To find which of 8 crystals of space group R-3c reaches a band gap of 3.40 eV within 0.20 eV, the candidates are calculated one after another with VASP 6.6.1 at the AM05 level.

The volume per atom of each candidate is known from earlier calculations and is listed in the following table.

```json
[
  {"candidate": "LaGaO3", "volume per atom (Å³)": 11.723},
  {"candidate": "YAlO3", "volume per atom (Å³)": 10.064},
  {"candidate": "Zr3N", "volume per atom (Å³)": 17.663},
  {"candidate": "LiBiO3", "volume per atom (Å³)": 12.200},
  {"candidate": "Zr3C", "volume per atom (Å³)": 18.401},
  {"candidate": "Al2O3", "volume per atom (Å³)": 8.570},
  {"candidate": "AlF3", "volume per atom (Å³)": 11.443},
  {"candidate": "InBO3", "volume per atom (Å³)": 10.569}
]
```

Earlier results for crystals of space group R-3c show that those with a larger volume per atom mostly have a smaller band gap, and this trend guided the choice of candidates. Beginning with Al2O3, one obtains a band gap of 6.13 eV. Because the last value is too high, LiBiO3 is chosen next for its larger volume per atom of 12.200 Å³, yielding 0.63 eV. On a linear estimate from the two latest results, the target corresponds to a volume per atom of roughly 10.372 Å³, so InBO3 (10.569 Å³), the closest of those left, is calculated next and yields 2.89 eV. A straight line through the last two points indicates a volume per atom of about 10.201 Å³, and YAlO3, whose volume per atom of 10.064 Å³ is the nearest among the rest, returns 5.07 eV. After four runs, the search ends without a match. Both the accumulated results and the selection rule point to a volume per atom between 10.064 Å³ and 10.569 Å³ for the sought crystal, but no remaining candidate lies in this range, and the nearest result, 2.89 eV, belongs to InBO3.